We want the density of states near the Fermi level of Nb (bcc) to equal 1.34 states/eV per atom, within 0.01 states/eV per atom. The setting we vary is the share of Nb replaced by Ta. Each run is an r2SCAN calculation in the unnamed code. Only the following settings can be chosen for a run: 0, 25, 50, 75 and 100 %.

We begin at 25 %. The first run gives 1.32 states/eV per atom. This value is too low. One run does not tell us which way to go. So we make a second run at 50 %, which gives 1.31 states/eV per atom. The direction was wrong. We switch to 0 %, on the other side. This yields 1.34 states/eV per atom. This value lies within the tolerance. The search ends after three runs.

Every run we made so far appears in the table below. The runs are listed from first to last.

| share replaced (%) | DOS within 0.4 eV of the Fermi level (states/eV per atom) |
|---|---|
| 25 | 1.32 |
| 50 | 1.31 |
| 0 | 1.34 |